# A survey of crystals that contain oxygen for a chosen density

Calculations with VASP 6.6.1 at the SCAN level are applied to 12 crystals that contain oxygen, one at a time, to find a crystal whose density is 4.081 g/cm³ within 0.100 g/cm³.

Each candidate's mean atomic mass, known from the outset, is collected in the table that follows.

| candidate | structure | mean atomic mass (u) |
|---|---|---|
| K2TeO3 | P-3 | 42 |
| B2O3 | Cmc2_1 | 14 |
| Al2O3 | R3m | 20 |
| CaSO4 | F-43m | 23 |
| BaZrSeO2 | P4/mmm | 68 |
| Sr2TiSnO6 | P4/mmm | 44 |
| LiAlO2 | R-3m | 16 |
| SrTiO3 | P4mm | 37 |
| MgZrTiO5 | Amm2 | 30 |
| KAlSiO4 | P6_3 | 23 |
| BaHfSb2O8 | P-3m1 | 57 |
| ZrTiPb2O6 | Pmm2 | 65 |

Among crystals that contain oxygen, earlier results indicate that a higher mean atomic mass mostly goes together with a higher density, which served as a guide in selecting the next candidate.

SrTiO3 is taken as the first candidate and yields 5.098 g/cm³. As the result exceeds the target, the search turns to a crystal with a lower mean atomic mass, namely CaSO4 (23 u), and obtains 1.488 g/cm³. A straight line through the last two points indicates a mean atomic mass of about 33 u, and MgZrTiO5, whose mean atomic mass of 30 u is the nearest among the rest, returns 4.079 g/cm³. The calculation for MgZrTiO5 gives 4.079 g/cm³, which meets the target, so three runs suffice.